This part concerns ScTi4TaGa8 (C2/m). Using PBE calculations in GPAW 26.7.0, I search for the strain along [001] under uniaxial stress at which its mean nearest-neighbour distance is 2.640 Å, give or take 0.002 Å. My runs are restricted to -3, -2, -1 and 0 %.

At 0 % I get 2.655 Å.

The value so far was too high. Since stretching a crystal usually moves its atoms apart, I moved to -1 %, on the side this points to, and obtained 2.647 Å.

The linear estimate from the last two runs is about -1.9 %. At -2 %, the nearest setting I can use, the result is 2.636 Å.

Neither -2 % nor -1 % gives a result within the tolerance, although they are neighbouring settings and the target of 2.640 Å lies between their results. The nearest I can get is -2 %, with 2.636 Å. By a straight line between the two results, the target would be reached at about -1.6 %.